I wanted to find the pressure at which MgSnN2 (P3m1) has a density of 5.491 g/cm³, give or take 0.030 g/cm³, and used PBEsol in VASP to get there. Keep in mind that I can only compute at 0, 4, 8, 12 and 16 GPa.

I started at 0 GPa and got 5.058 g/cm³.

So far the value is too low. We know that pressure raises the density, so the next setting I tried was 4 GPa. It gave 5.215 g/cm³.

From a linear estimate on the last two runs, the target should be at about 11.0 GPa. I went with 12 GPa, the nearest option, and it gives 5.489 g/cm³.

Since this is within the tolerance, I ended the search here.